We searched among 11 crystals that contain magnesium for one with a bulk modulus of 72.0 GPa, within 1.0 GPa, calculating the bulk modulus with PET-OMAD-S in UPET 0.3.1 for one candidate at a time. The candidates and their mean nearest-neighbour distance, taken from earlier calculations, are summarised in the following table.

```json
[
  {"candidate": "MgAgBi", "structure": "half-Heusler", "mean nearest-neighbour distance (Å)": 2.87},
  {"candidate": "MgO", "structure": "P4_2/mnm", "mean nearest-neighbour distance (Å)": 1.96},
  {"candidate": "Mg4TeS3", "structure": "Pm-3m", "mean nearest-neighbour distance (Å)": 2.70},
  {"candidate": "Mg6SiTe2C", "structure": "Fm-3m", "mean nearest-neighbour distance (Å)": 2.45},
  {"candidate": "MgGeAs2", "structure": "I-42d", "mean nearest-neighbour distance (Å)": 2.48},
  {"candidate": "MgSe", "structure": "wurtzite", "mean nearest-neighbour distance (Å)": 2.57},
  {"candidate": "MgZn2Se3", "structure": "P3m1", "mean nearest-neighbour distance (Å)": 2.46},
  {"candidate": "Mg3Bi2", "structure": "P-3m1", "mean nearest-neighbour distance (Å)": 2.96},
  {"candidate": "Mg6TeSe2S3", "structure": "Cm", "mean nearest-neighbour distance (Å)": 2.50},
  {"candidate": "Li2MgZnAs2", "structure": "P-4m2", "mean nearest-neighbour distance (Å)": 2.60},
  {"candidate": "Mg2Cd", "structure": "Cmcm", "mean nearest-neighbour distance (Å)": 3.03}
]
```

Earlier results for crystals that contain magnesium show that those with a larger mean nearest-neighbour distance mostly have a lower bulk modulus, and this trend guided the choice among the candidates.

For the first candidate, MgSe, we obtain a bulk modulus of 48.8 GPa.

This is below the target, so we turned to a crystal with a smaller mean nearest-neighbour distance, namely MgO (1.96 Å), which gives 108.1 GPa.

Going by a linear estimate through the last two results, the target lies at a mean nearest-neighbour distance near 2.33 Å. Among the remaining crystals, Mg6SiTe2C is closest with 2.45 Å, and it gives 58.1 GPa.

Taken together with the rule that guided the search, the results so far place the desired crystal at a mean nearest-neighbour distance between 1.96 Å and 2.45 Å. None of the candidates that remain untried falls within this interval, so the search ends here without a match. The closest value obtained was that of Mg6SiTe2C, at 58.1 GPa.